This search looked for the share of Te replaced by S that gave ZnTe (zinc blende) a mean nearest-neighbour distance of 2.448 Å, within 0.020 Å. The mean nearest-neighbour distance was calculated with WC, using SIESTA. For this question, the available settings were 0, 25, 50, 75 and 100 %, and each run used one of these values.

The first setting tried was 75 %, and the result was 2.396 Å.

The value was below the target. Since one run could not show the direction, a second run was made at 50 %, which gave 2.444 Å. Since this lay within the tolerance, no further runs were needed, and two runs had been made in total.